### Search for the biaxial strain in the (0001) plane that sets the mean nearest-neighbour distance of Zr2HfPb3O9 (P3m1)

The aim is to find the biaxial strain in the (0001) plane at which Zr2HfPb3O9 (P3m1) has a mean nearest-neighbour distance of 2.130 Å, within 0.001 Å. The mean nearest-neighbour distance is calculated with PBEsol in CP2K. Calculations are available only at -1.5, 0, +1.5 and +3 %.

The search begins at 0 %, with a result of 2.123 Å. It is known that stretching a crystal usually moves its atoms apart. With the value so far too low, the search moves to +3 %, which yields 2.140 Å. The last two runs, joined by a straight line, point to about +1.2 %. At +1.5 %, the nearest available setting, the result is 2.131 Å. This run is within the tolerance, and the search concludes after three runs.